Which of the crystals that contain manganese had the wanted Fermi velocity

We looked among 9 crystals that contain manganese for one whose Fermi velocity came to 4.2 ×10⁵ m/s, within 0.1 ×10⁵ m/s, calculating one candidate after another with RPBE in SIESTA. Before these calculations, the crystal structures had been relaxed with PBEsol.

Before the search, the mean atomic mass was on hand for all candidates:

| candidate | structure | mean atomic mass (u) |
|---|---|---|
| MnNi | CsCl type | 56.8 |
| MnSnPN | P3m1 | 54.7 |
| MnAl2Ru | P4/mmm | 52.5 |
| MnS | NiAs type | 43.5 |
| MnSnAsN | P3m1 | 65.6 |
| MnNi2Sn | Heusler | 72.8 |
| MnSnSbN | P3m1 | 77.4 |
| MnInNi2 | Heusler | 71.8 |
| TaMn | Cmmm | 117.9 |

For crystals that contain manganese, earlier results suggested that a higher mean atomic mass usually meant a higher Fermi velocity, so the search followed that lead.

The calculation for MnS, the first candidate, gave 2.6 ×10⁵ m/s. Too low, and the search moved to a higher mean atomic mass, choosing MnSnSbN (77.4 u), which gave 4.2 ×10⁵ m/s. The match was close enough to 4.2 ×10⁵ m/s, and the search among the crystals ended with this one.